The target is a uniaxial stress of 2.2 GPa (within 0.4 GPa) for TiAl2 (Cmmm). Calculations with PBE in the unnamed code locate the required strain along [100] under uniaxial stress. Within this study, simulations are restricted to -2.4, -1.2, +1.2 and +2.4 %.

Starting from -2.4 %, the result is -4.0 GPa.

The value so far is too low. Since more stretching needs more tensile stress, the next run uses +1.2 % and gives 2.0 GPa.

Agreement with the target of 2.2 GPa is within the tolerance, which concludes the search after two runs.